This section searches 14 crystals that contain gold for a Young's modulus of 53 GPa within 4 GPa. Each candidate is calculated in turn with MACE-MPA-0 in MACE 0.3.16. Previous calculations already determine the volume per atom for every candidate, which the table summarises.

```
candidate	structure	volume per atom (Å³)
Cr2FeAuO4	C2/m	12.117
Cs2CuAuO2	C2/m	29.093
AuSbO2	R-3m	17.680
Cu3AuSn4	C2/m	20.524
AuPdSn4Bi4	C2	28.030
In3Au3Sb2	Pmm2	26.253
In3AuSn	Cm	25.489
Zn2AgAu	P4/mmm	16.080
CoAgAu2	Pmm2	16.538
Mn6InAuC2	P4/mmm	12.612
Au3Pt3WMo	I4mm	16.733
NaAuO	Cmme	19.340
Ag3Au3Sn2	Amm2	19.590
AuPd5C2	C2	13.839
```

Earlier results for crystals that contain gold show that those with a larger volume per atom mostly have a lower Young's modulus. This guides the choice of candidates.

The search starts at In3AuSn, whose Young's modulus is 21 GPa. The result is too low. A smaller volume per atom points to Ag3Au3Sn2, with 19.590 Å³, and the calculation gives 35 GPa. This is too low, so we turn to a crystal with a smaller volume per atom: AuSbO2, with 17.680 Å³, which gives 43 GPa. A linear estimate from the last two results places the target near a volume per atom of 15.293 Å³. The nearest remaining candidate is Zn2AgAu (16.080 Å³), which yields 53 GPa. The value lies within the tolerance, so this is the crystal in question and no further candidates need checking.